**Searching crystals that contain mercury for a target effective electron mass**

Which of 13 crystals that contain mercury reaches an effective electron mass of 0.04 mₑ, to within 0.01 mₑ? Candidates are calculated in turn with PBE in VASP.

Earlier calculations provide the minimum direct gap of all candidates, as summarized below.

| candidate | minimum direct gap (eV) |
|---|---|
| Ga2HgTe4 (I-4) | 0.649 |
| Zn5Hg3S8 (P3m1) | 0.491 |
| MgHgS2 (R3m) | 0.730 |
| Zn6Hg2SeS7 (P3m1) | 0.754 |
| Be3HgS4 (P3m1) | 1.036 |
| Mg2Cd3HgTe6 (Cm) | 0.776 |
| MgCd2HgTe4 (Amm2) | 0.342 |
| Hg4PbS5 (Imm2) | 0.837 |
| Zn3HgSe2S2 (Pmm2) | 0.578 |
| BeCdHgTe3 (P3m1) | 0.365 |
| ZnCd2HgS4 (P3m1) | 0.615 |
| Be3HgO4 (Amm2) | 1.222 |
| CaMg2HgSe4 (R3m) | 1.021 |

For crystals that contain mercury, earlier results link a larger minimum direct gap with a larger effective electron mass in most cases, which indicates where to look next.

The first candidate is CaMg2HgSe4, with an effective electron mass of 0.31 mₑ. With the result above the target, the search moves to a smaller minimum direct gap and takes ZnCd2HgS4 (0.615 eV), which gives 0.09 mₑ. A linear estimate from the last two results places the target near a minimum direct gap of 0.523 eV. The closest remaining candidate is Zn5Hg3S8 (0.491 eV), which yields 0.09 mₑ. A value that is too high calls for a smaller minimum direct gap, so BeCdHgTe3, whose minimum direct gap is 0.365 eV, is calculated next, giving 0.05 mₑ. This crystal meets the target of 0.04 mₑ, so the search ends after four runs.